This search looks for the biaxial strain in the (010) plane at which the volume per atom of W3MoSi8 (P2/m) comes to 12.79 Å³, within 0.04 Å³, using MACE-MPA-0 in MACE 0.3.16. Only the settings -3.6, -2.4, -1.2 and 0 % are available for runs.

At −1.2 %, the first calculation yields 13.27 Å³. The current result is too high, and stretching a crystal usually gives it more volume. The next run therefore uses −2.4 % and yields 13.03 Å³. The last two runs, joined by a straight line, point to roughly −3.6 %. At −3.6 %, the nearest available setting, the result is 12.79 Å³. The target of 12.79 Å³ is met within the tolerance, so no further run is needed.